Which of 13 crystals that contain cadmium has an effective electron mass of 0.25 mₑ, within 0.01 mₑ? To answer this, the effective electron mass is calculated for one candidate at a time with LDA in CP2K.

The table below gives the band gap of each candidate, taken from earlier calculations.

```
candidate   structure  band gap (eV)
Zn2CdHgS4          Pm          0.677
CdPbSeS           R3m          0.366
Cd2Sn3O8         C2/m          1.193
Cd5TeSeS3        Imm2          0.354
Mg2Zn2CdO5         Cm          1.006
Zn3Cd3SeS5         Cm          1.116
MgZn2CdO4          C2          0.797
ZnCd3Se4           Pm          0.497
Mg3Cd2O5         Immm          1.299
Y2CdS4         spinel          0.827
MgCdSeS          P3m1          1.162
Cd4Te2SeS       P-42m          0.351
ZnIn4CdO8       F-43m          1.064
```

For crystals that contain cadmium, previous results indicate that the band gap and the effective electron mass tend to rise together, a larger band gap mostly accompanying a larger effective electron mass. The next candidate is chosen with this in mind.

1. The first candidate is ZnIn4CdO8, with an effective electron mass of 0.17 mₑ.
2. The value is too low. A crystal with a larger band gap is taken next, Mg3Cd2O5 (1.299 eV), and gives 0.25 mₑ.

The search therefore ends here, after two runs, with this crystal as the answer.